At which biaxial strain in the (001) plane does the mean nearest-neighbour distance of WMoSe2S2 (Pm) reach 2.435 Å, within 0.002 Å? Calculations with r2SCAN+D3(BJ) in VASP 6.6.1 are used to find it. The choice of setting is restricted to -3, -1.5, 0, +1.5 and +3 %.

At 0 %, the result is 2.444 Å. Because stretching a crystal usually moves its atoms apart, a value that is too high calls for a move toward -1.5 %. That run gives 2.434 Å. That meets the target of 2.435 Å. Search complete. By interpolation, the setting for exactly 2.435 Å is about -1.35 %.